The aim is to find the biaxial strain in the (001) plane at which the band gap of Mg3AsP (Pmm2) reaches 1.04 eV, within 0.01 eV. Calculations with PBE+D3 in SIESTA 5.4.2 are used to answer this. Because the runs were restricted to 0, +1, +2 and +3 %, intermediate settings are not considered here.

For the first run, at 0 %, the value obtained is 1.21 eV. Because the opening run at the extreme end of the range already produced a value above the target, the search could move in one direction only. At +1 % the result was 1.13 eV. A straight line through the last two runs reaches the target at about +2.1 %. The nearest available setting is +2 %, which gives 1.04 eV. In total three runs were needed, as this result falls within the tolerance.